Screening crystals of space group Imm2 that contain phosphorus for a target band gap

The aim is to find, among 11 crystals of space group Imm2 that contain phosphorus, one with a band gap of 0.407 eV, to within 0.050 eV. The band gap is calculated with PBE in VASP, one candidate at a time. Each structure had first been relaxed with PBEsol.

The table gives the known mean atomic mass for every candidate.

```
candidate,mean atomic mass (u)
TaNbAsP,94.9
AlB2AsP2,30.9
Al3In2As3P2,59.7
Nb2AsP,72.9
Al2Ga3Sb3P2,69.0
AlIn2As2P,72.9
Al5As2P3,37.8
AlGa2As2P,57.9
Ga3As2P,65.0
AlIn2Sb2P,88.5
Al3In2P5,46.5
```

The choice is guided by earlier results for crystals of space group Imm2 that contain phosphorus: where the mean atomic mass is higher, the band gap is mostly smaller.

The search starts with Al3In2As3P2, which gives 0.979 eV. Above target. Next is Nb2AsP, whose mean atomic mass is higher, at 72.9 u. It returns 0.000 eV. Drawing a straight line through the last two points gives a mean atomic mass of roughly 67.4 u. Nearest among the rest is Al2Ga3Sb3P2 (69.0 u), yielding 0.385 eV. This crystal is the one sought, and the search ends.